Among 10 crystals of space group I4_1md, we looked for one with an elastic constant C33 of 350.7 GPa, allowing 9.0 GPa, and evaluated the candidates one by one with SevenNet-l3i5 in SevenNet 0.13.0.

From earlier calculations, the candidates have the following values of mean nearest-neighbour distance.

| candidate | mean nearest-neighbour distance (Å) |
|---|---|
| InIrO4 | 1.98 |
| GaIrO4 | 1.96 |
| NbN | 2.23 |
| AlIrO4 | 1.91 |
| HfGeO4 | 1.93 |
| NbAs | 2.64 |
| LaIrGe | 2.63 |
| TiSiO4 | 1.80 |
| HfVO4 | 1.96 |
| NbP | 2.54 |

For crystals of space group I4_1md, earlier results show a lower elastic constant C33 mostly where the mean nearest-neighbour distance is larger, so this trend guides the search.

For LaIrGe, the first candidate, the elastic constant C33 is 158.6 GPa. The value is below the target, and the next candidate therefore has a smaller mean nearest-neighbour distance. For InIrO4, with 1.98 Å, the result is 348.9 GPa. InIrO4 gives 348.9 GPa, which meets the target of 350.7 GPa after two runs.